## Matching a wanted Debye temperature within crystals that contain cobalt

The target is a Debye temperature of 323.49 K, within 6.00 K. The candidates are 14 crystals that contain cobalt. Each is calculated in turn with EAM in LAMMPS 22 Jul 2025.

Each candidate's mean nearest-neighbour distance was calculated before. The values are listed here.

| candidate | structure | mean nearest-neighbour distance (Å) |
|---|---|---|
| CoNiCu2 | I-4m2 | 2.5219 |
| Fe2CoNi | Cm | 2.5097 |
| FeCo3 | Cu3Au type | 2.5161 |
| CoNiPd2 | P3m1 | 2.5603 |
| Ti2CoCu | P4/nmm | 2.5812 |
| Co2Ni4Pt3 | C2/m | 2.5286 |
| CoCuAg2 | C2/m | 2.7169 |
| CoAgAu2 | Pmm2 | 2.7547 |
| CoNi2Cu | P2/m | 2.5046 |
| CoAg | P4/nmm | 2.5871 |
| CoNi2Cu | I-4m2 | 2.5095 |
| Co4AgPd3 | R-3m | 2.6582 |
| FeCo2Pd | P2/m | 2.5901 |
| Ta3AlCo8 | C2/m | 2.5557 |

We limit the rule to crystals that contain cobalt. For these, earlier results show that a larger mean nearest-neighbour distance mostly means a lower Debye temperature. The next candidate is chosen accordingly.

The first calculation is for Ta3AlCo8. It yields 340.09 K.

This is too high. So a crystal with a larger mean nearest-neighbour distance comes next. That is Ti2CoCu, with a mean nearest-neighbour distance of 2.5812 Å. It gives 325.48 K.

This matches the target of 323.49 K. The crystal sought is found after two runs.